A screen of crystals that contain titanium by shear modulus

The task is to find, among 13 crystals that contain titanium, one with a shear modulus of 94.3 GPa, to within 5.0 GPa. Each candidate is calculated separately with PBEsol in Quantum ESPRESSO 7.5. Values of the volume per atom for all candidates, known from earlier calculations, are given here.

| candidate | volume per atom (Å³) |
|---|---|
| TiNiSi (P-62m) | 12.79 |
| TiTaRh6 (Fm-3m) | 13.99 |
| TiTaNb2 (Heusler) | 17.21 |
| TiGeO4 (Cmmm) | 9.93 |
| TiSi3C4 (P-43m) | 10.97 |
| TiNbC2 (P4/mmm) | 10.50 |
| ZrTiN2 (P4/mmm) | 10.69 |
| TiWAs2 (Imm2) | 16.09 |
| BaSrTiSnO6 (F-43m) | 12.96 |
| HfTi3CN3 (Pm-3m) | 10.04 |
| Ti2CN (P4/mmm) | 9.57 |
| TiS (WC type) | 14.30 |
| TiZnIr2 (P4/mmm) | 13.87 |

For crystals that contain titanium, previous results suggest a simple guide: where the volume per atom is larger, the shear modulus is mostly lower. The candidates are picked with this in mind.

The search starts with TiS, which gives 112.5 GPa.

Since the result lies above the target, we turn to a crystal with a larger volume per atom. This is TiWAs2, at 16.09 Å³, and it gives 92.2 GPa.

With this result the search is complete, and this is the crystal that was looked for.